### Finding the strain along [010] under uniaxial stress that gives CrB (Cmcm) a chosen Fermi velocity

The goal here is to find the strain along [010] under uniaxial stress at which CrB (Cmcm) has a Fermi velocity of 3.579 ×10⁵ m/s, within 0.004 ×10⁵ m/s. We answer this with r2SCAN, using the unnamed plane-wave code. Keep in mind that the settings are fixed in advance. Only -2, -1, 0, +1 and +2 % can be used.

A first calculation at 0 % yields 3.608 ×10⁵ m/s.

The result lies too high. One point alone does not show the trend, so we add a run at -2 %, which yields 3.662 ×10⁵ m/s.

If we draw a straight line through the last two results, it meets the target at roughly +1.1 %. We use the closest setting, +1 %, and obtain 3.592 ×10⁵ m/s.

A straight line through the last two runs reaches the target at about +1.6 %. The nearest available setting is +2 %, which gives 3.579 ×10⁵ m/s.

With this result close enough to 3.579 ×10⁵ m/s, the search ends after four runs.